Question: which biaxial strain in the (001) plane brings the mean nearest-neighbour distance of Al2NiCu (P4/mmm) to 2.524 Å, within 0.002 Å? Method: PBEsol in GPAW. Calculations can be run at 0, +1.5, +3 and +4.5 % and at no other settings.

The first run, at 0 %, gives 2.502 Å. So far the result is too low. Since stretching a crystal usually moves its atoms apart, the search moves to +3 %. The value there is 2.524 Å. The search ends here, after two runs. The result is within the tolerance.